Which of the crystals of space group P4mm has the wanted density?

The goal is a density of 10.441 g/cm³, within 0.200 g/cm³. There are 13 crystals of space group P4mm to choose from, and each is calculated with PBEsol in the unnamed code only when needed.

Known in advance is the mean atomic mass of each candidate, as listed here:

```
candidate,mean atomic mass (u)
HfSi3CN3,39.6
NbAlCoCu,60.6
Nb2V2SiGe,64.7
TiAlCu2,50.5
ZrNb2Pb3O9,69.5
ZrSnO3,51.6
InNi2Bi,110.3
TaAlCoIr,114.8
BaSrCu2S2F2,56.8
TiNbAlW,87.9
VCdO3,42.3
TiMoCN,42.5
Al3NiIrRu,72.2
```

In earlier results for crystals of space group P4mm, crystals with a higher mean atomic mass mostly show a higher density. That is the rule used here to select candidates. Starting with Nb2V2SiGe, the result is 7.306 g/cm³. With the value below the target, TiNbAlW is chosen for its higher mean atomic mass of 87.9 u. It yields 9.047 g/cm³. From a linear estimate based on the last two results, the target lies near a mean atomic mass of 106.5 u. We take InNi2Bi (110.3 u) and get 10.573 g/cm³. This crystal matches the target of 10.441 g/cm³ within the tolerance, so it is the one we were looking for.